Among 14 crystals of space group Pmm2, which one reaches a formation energy of −3.37 eV/atom, within 0.10 eV/atom? Calculations with LDA in VASP go through them one at a time. Already known for all candidates is the mean atomic mass, listed below.

| candidate | mean atomic mass (u) |
|---|---|
| SrTiSeO2 | 49 |
| KLaZr2O6 | 46 |
| TaAgIrMo | 144 |
| W2SiC | 102 |
| AlGaIn2Sb2As2 | 90 |
| ZrTiTa2Si4 | 77 |
| NbCrSiC | 46 |
| Ni3Ag3Sn2 | 92 |
| IrRu3 | 124 |
| Si3GeSn4 | 79 |
| Hf3SnO8 | 65 |
| Zr3GeO8 | 40 |
| BaZrSnPbO6 | 65 |
| Zr2HfTiO8 | 45 |

Earlier results for crystals of space group Pmm2 show that those with a higher mean atomic mass mostly have a higher formation energy, which helps guide the choice.

For the first candidate, IrRu3, the calculated formation energy is −0.04 eV/atom. The result is above the target. Moving to a lower mean atomic mass, we try Hf3SnO8 (65 u), which gives −3.46 eV/atom. This crystal meets the target, so the search is done.